### Matching a wanted shear modulus within crystals that contain tin

To find which of 15 crystals that contain tin reaches a shear modulus of 32.57 GPa within 1.00 GPa, the candidates are calculated in turn with PET-MAD-S 1.6 in UPET 0.3.1. The following table gives the mean nearest-neighbour distance of the candidates, as obtained in earlier calculations.

```
candidate	structure	mean nearest-neighbour distance (Å)
CuAuSn2	P-3m1	2.68
InAu3Sn4	P-3m1	2.85
AuSn2Bi	P-3m1	2.94
PtSnSe4	Imma	2.56
Na2AuSn	F-43m	3.02
Si3SnC4	Pmm2	1.92
KAgSnF6	F-43m	2.15
Ag3Pd3Sn2	Pmm2	2.82
Si4Ge3Sn2Pb	Pm	2.50
ZnSnTe2	P4/mmm	3.03
Cu3AuSn4	C2/m	2.60
Si5Ge6Sn3	R3m	2.46
Na6WSnO8	P2	2.08
Sn3Sb5	P4mm	2.88
Cd2Sn2Bi3Sb	C2	2.86
```

Among crystals that contain tin, a larger mean nearest-neighbour distance has mostly gone with a lower shear modulus in earlier results. This trend guides the choice of candidates.

The first calculation is for CuAuSn2. Its shear modulus comes out as 27.75 GPa.

To bring the value up, the next candidate should have a smaller mean nearest-neighbour distance. The choice is Cu3AuSn4, at 2.60 Å, which gives 27.84 GPa.

Since the value is too low, a candidate with a smaller mean nearest-neighbour distance is chosen next. This is PtSnSe4, whose mean nearest-neighbour distance is 2.56 Å, and its result is 23.50 GPa.

The result for PtSnSe4 moved away from the target, against the rule of thumb, so the mean nearest-neighbour distance is not all that decides the outcome. The search continues. Because the value is too low, the search turns to Si4Ge3Sn2Pb, which has a smaller mean nearest-neighbour distance (2.50 Å). The calculation gives 31.87 GPa.

The search is complete after four runs, because this crystal matches the target within the tolerance.